We looked for the biaxial strain in the (001) plane at which the band gap of Ga3InO6 (Cm) comes to 2.696 eV, give or take 0.050 eV. All runs were done with HSE06@PBE in GPAW. These calculations start from structures that were relaxed with PBE beforehand. Keep in mind that results exist only at 0, +1.5, +3 and +4.5 %.

We start at 0 %, which gives 3.297 eV. An extreme setting was tried first. The value there is too high. Only one direction is left open. Setting +1.5 % is run next. It yields 3.087 eV. Going by a straight line through the last two runs, the target should be at about +4.3 %. Running at the nearest setting, +4.5 %, gives 2.578 eV. The runs at +1.5 % and +4.5 % fall on either side of the target, so we pick +3 % between them. The result is 2.835 eV. Between the neighbouring settings +3 % and +4.5 % the result passes the target of 2.696 eV, but both miss it by more than the tolerance. So no setting fits. The closest one is +4.5 %, with 2.578 eV, and a straight line between the two results crosses the target at about +3.8 %.